Finding the biaxial strain in the (001) plane that gives Sn3PbTe2Se2 (I4/mmm) a chosen density

I want to find the biaxial strain in the (001) plane at which Sn3PbTe2Se2 (I4/mmm) has a density of 6.942 g/cm³, within 0.040 g/cm³. For this I use LDA in Quantum ESPRESSO. The runs I have available cover -3, -1.5, 0, +1.5 and +3 % and nothing in between.

I begin at 0 %, which gives 7.123 g/cm³. So far the result is too high, and I know that stretching a crystal usually lowers its density. That points me to +3 %. It gives 6.730 g/cm³. A straight line through the last two runs reaches the target at about +1.4 %. The nearest setting available is +1.5 %, which gives 6.922 g/cm³. This is close enough to the target of 6.942 g/cm³, and the search ends after three runs.